# Tuning the volume per atom of NbW2Mo (Pm) by pressure

Which pressure gives NbW2Mo (Pm) a volume per atom of 16.33 Å³, within 0.02 Å³? Runs with MACE-MPA-0 in MACE settle it. The available settings are 0, 2, 4 and 6 GPa, and no others.

The run at 0 GPa comes first and returns 16.44 Å³. The value so far is too high. Since pressure lowers the volume per atom, the next setting is 2 GPa, which gives 16.33 Å³. That meets the target 16.33 Å³ within the tolerance. Search complete after two runs.